Among 12 crystals of space group P4/mmm, which one has a net spin moment per atom of 0.84 μB, within 0.06 μB? We calculate the net spin moment per atom one candidate at a time with PBE in CP2K.

Each candidate's density of states near the Fermi level is already known from earlier calculations, and the table below lists them:

| candidate | DOS within 0.2 eV of the Fermi level (states/eV per atom) |
|---|---|
| ZnFeO2 | 0.428 |
| FeNi6Pt | 1.217 |
| TiCrN2 | 0.334 |
| Fe2CoAu | 1.015 |
| VWN2 | 0.695 |
| TiVPb2O6 | 0.205 |
| Fe6SiGe | 0.725 |
| Ca2VGeO6 | 0.197 |
| HfCrN2 | 0.348 |
| FeAuPd6 | 0.968 |
| CaOsTeO2 | 0.466 |
| ZrCrN2 | 0.359 |

Earlier results for crystals of space group P4/mmm show that a higher density of states near the Fermi level mostly goes with a larger net spin moment per atom, and we use that to pick the next candidate. Our first pick is ZrCrN2. It comes out at 0.76 μB. We're below the target, so we pick CaOsTeO2, whose density of states near the Fermi level of 0.466 states/eV per atom is higher. That gives 0.00 μB. Contrary to the rule of thumb, CaOsTeO2 ends up further from the target. Clearly more than the density of states near the Fermi level matters, but the search continues. Since that is too low, FeAuPd6, with a higher density of states near the Fermi level of 0.968 states/eV per atom, is next. Result: 0.61 μB. Following a straight line through the last two results lands at a density of states near the Fermi level near 1.157 states/eV per atom. FeNi6Pt, at 1.217 states/eV per atom, is the nearest remaining match, and it gives 0.89 μB. So the search stops here, since this crystal is the one we were after, found after four runs.